The question here is at which thickness of a film with (11-20) faces the minimum direct gap of CdS (wurtzite) reaches 1.733 eV, within 0.040 eV. I answer it with calculations using PBEsol in GPAW with local orbitals. The setup allows runs at 4.1, 6.2, 8.3 and 10.3 Å, with no settings in between or beyond these.

The first run, at 4.1 Å, gives 2.502 eV. The starting point was the extreme setting, and the value it produced was too high. Because no setting lies further out, the remaining candidates are all on one side. Running 6.2 Å gives 2.070 eV. Closer, but not there yet. I continue to 8.3 Å and get 1.890 eV. The direction was right, the step too short. At 10.3 Å the value is 1.742 eV. That is close enough to the target of 1.733 eV, and the search stops after four runs.